This search looks among 11 crystals that contain sodium for one whose entropy at 298 K is 30.63 J/(K·mol of atoms) within 0.90 J/(K·mol of atoms), calculating candidates one by one with PBEsol in Quantum ESPRESSO 7.5. The volume per atom of each candidate is known from earlier calculations and is listed in the following table.

| candidate | volume per atom (Å³) |
|---|---|
| NaYSe2 (R-3m) | 24.928 |
| NaNO3 (R-3c) | 12.462 |
| NaAg3Cl4 (Pm-3m) | 20.486 |
| Na4ICl3 (Pm-3m) | 25.311 |
| NaNbS2 (P6_3/mmc) | 17.484 |
| NaHg2 (P6/mmm) | 23.356 |
| NaNbSe2 (P6_3/mmc) | 19.957 |
| NaLiSe (half-Heusler) | 22.137 |
| KNa3Cl4 (Pm-3m) | 24.520 |
| Na2S (antifluorite) | 22.955 |
| NaNbO2 (P6_3/mmc) | 11.040 |

Among crystals that contain sodium, a larger volume per atom has mostly gone with a higher entropy at 298 K in earlier results, which helped direct the search.

1. The first candidate is NaLiSe, whose entropy at 298 K comes out as 32.73 J/(K·mol of atoms).
2. The value exceeds the target, so the next candidate has a smaller volume per atom. This is NaAg3Cl4, with 20.486 Å³, and it gives 44.44 J/(K·mol of atoms).
3. Against the rule of thumb, the step to NaAg3Cl4 moved the result away from the target. The volume per atom is therefore not all that matters, and we carry on. Since the result lies above the target, we turn to a crystal with a smaller volume per atom, namely NaNbO2 (11.040 Å³), which yields 16.96 J/(K·mol of atoms).
4. Since the result lies below the target, we turn to a crystal with a larger volume per atom, namely NaNbS2 (17.484 Å³), which yields 24.14 J/(K·mol of atoms).
5. This is too low, so a crystal with a larger volume per atom comes next: NaNbSe2, whose volume per atom is 19.957 Å³. It gives 30.94 J/(K·mol of atoms).

The search thus ends with this crystal as the one that was sought.